### Determination of the biaxial strain in the (001) plane at which WSi2 (I4/mmm) attains a specified density

The aim is a density of 10.3 g/cm³ (tolerance 0.1 g/cm³) for WSi2 (I4/mmm), to be reached by adjusting the biaxial strain in the (001) plane. All runs are carried out with GPAW at the PBEsol level. The available settings are restricted to -2.25, -1.5, -0.75 and 0 %.

The first run, at 0 %, gives 9.9 g/cm³.

So far the value is too low. It is known that stretching a crystal usually lowers its density, and the search is therefore moved to -1.5 %, where 10.1 g/cm³ results.

The result moved toward the target without reaching it. Continuing to -2.25 % gives 10.3 g/cm³.

The tolerance is met, and no further runs are needed. In all, three runs were made.